This search goes through 12 crystals that contain aluminium to find one with an effective electron mass of 0.35 mₑ, within 0.02 mₑ. The effective electron mass is calculated for one candidate at a time, using SCAN in VASP 6.6.1. The crystal structures had been relaxed with PBEsol before these calculations.

From previous calculations, we already know the band gap of every candidate. They are listed below.

\begin{tabular}{lrr}
\hline
candidate & structure & band gap (eV) \\
\hline
ScAlGa2N4 & P-42m & 2.95 \\
Ba2TaAlO6 & Fm-3m & 4.03 \\
InAlSb2 & Pmn2\_1 & 0.63 \\
Al3AsPN & Imm2 & 0.80 \\
AlGa2InO6 & R3 & 3.31 \\
La2ScAlO6 & Fm-3m & 3.71 \\
CaAlPbBiO6 & F-43m & 0.78 \\
AlGaS3 & Cm & 1.67 \\
Al5SbAs2P2 & I-4m2 & 1.17 \\
KAlSe2 & C2/c & 3.32 \\
ScAl2Ga3N6 & P31m & 3.17 \\
ScAlGaInO6 & R3 & 3.70 \\
\hline
\end{tabular}

For crystals that contain aluminium, earlier results suggest that the band gap and the effective electron mass tend to rise together: a larger band gap mostly means a larger effective electron mass. That guides which candidate to try.

The first candidate is KAlSe2, and its effective electron mass comes out as 0.27 mₑ. To bring the value up, we choose a crystal with a larger band gap, namely La2ScAlO6 (3.71 eV). The result is 0.58 mₑ. To bring the value down, we choose a crystal with a smaller band gap, namely ScAlGaInO6 (3.70 eV). The result is 0.36 mₑ. This crystal meets the target of 0.35 mₑ within the tolerance, and the search ends.